The question here is at which biaxial strain in the (0001) plane the minimum direct gap of Ga2TeSe (P3m1) reaches 0.268 eV, within 0.020 eV. We answer it with vdW-DF-cx calculations in SIESTA. Before these calculations, the crystal structures had been relaxed with r2SCAN+D3(BJ). You can choose from -1.6, -0.8, 0, +0.8 and +1.6 %. Other settings cannot be run.

The first run, at 0 %, gives 0.464 eV. We are above the target, but one run does not give us a slope. At -1.6 %, the next run gives 0.750 eV. The last two results, joined by a straight line, point to about +1.10 %. Running at the nearest available setting, +0.8 %, gives 0.349 eV. Going by a straight line through the two latest results, the target should be at roughly +1.28 %. So we take +1.6 %, the nearest available, and obtain 0.278 eV. This is within the tolerance of the target, so the search stops here.